At which share of Cr replaced by Pt does the lattice parameter a of CrSe2 (single layer) come to 3.699 Å, within 0.020 Å? The question was answered with PET-OMat-S calculations carried out in UPET 0.3.1. Runs are available at 0, 25, 50, 75 and 100 % and at no other settings, which means the setting in question can only be one of these.

A first calculation at 0 % yields 3.452 Å. The first run sat at one end of the available settings, and its value came out too low. That left settings on one side only, so the search moved to 25 %, which gave 3.506 Å. The change went the right way but fell short, and a run further along, at 50 %, yields 3.556 Å.

The last step went in the right direction but not far enough, so the next run goes further, to 100 %, and gives 3.758 Å. Drawing a straight line through the two most recent points puts the target at roughly 85 %, and the run at 75 %, the nearest available setting, yields 3.703 Å. This satisfies the tolerance, and the search is complete.